Question: which of 11 crystals of space group Pm that contain tin has a volume per atom of 24.7 Å³, within 0.5 Å³? Volume per atom was calculated one candidate at a time with r2SCAN in VASP.

Known beforehand for each candidate is its mean atomic mass:

```
candidate	mean atomic mass (u)
Co3PtSi2Sn2	83.18
SiGeSn4N8	49.12
HgSnTeSe	131.47
CdAg2Sn	111.72
SiSn5N8	52.41
Ni2Pd4Ge2Sn	89.67
Ge5Sn2C5	55.05
Si8GeSnC6	30.51
ZrHfSnPb3O9	76.93
ZrSnPb2O6	72.03
Ti2SnPb3O9	65.34
```

Previous results for crystals of space group Pm that contain tin say that a higher mean atomic mass mostly means a larger volume per atom, at least within this group. The search relies on that.

Starting with SiGeSn4N8, the volume per atom comes out as 14.8 Å³.

The result is too low. CdAg2Sn, whose mean atomic mass is 111.72 u and so higher, gives 20.2 Å³.

That is below target. Next is HgSnTeSe, with a higher mean atomic mass of 131.47 u. Result: 28.4 Å³.

Nothing found. Going by the data collected and the rule the search follows, the window for mean atomic mass is 111.72 u to 131.47 u, and no remaining candidate sits inside it. The nearest value came from HgSnTeSe: 28.4 Å³.